Objective: find the biaxial strain in the (110) plane at which the density of Cs2HfCl6 (Fm-3m) reaches 4.033 g/cm³, within 0.010 g/cm³. Method: PBEsol calculations in VASP. The accessible settings are limited to -1.5, 0, +1.5 and +3 %.

The search starts at 0 %, which gives 3.955 g/cm³. Stretching a crystal usually lowers its density. With the value too low, this points to −1.5 % as the next setting. Result: 4.028 g/cm³. The target of 4.033 g/cm³ is met within tolerance, and the search stops here.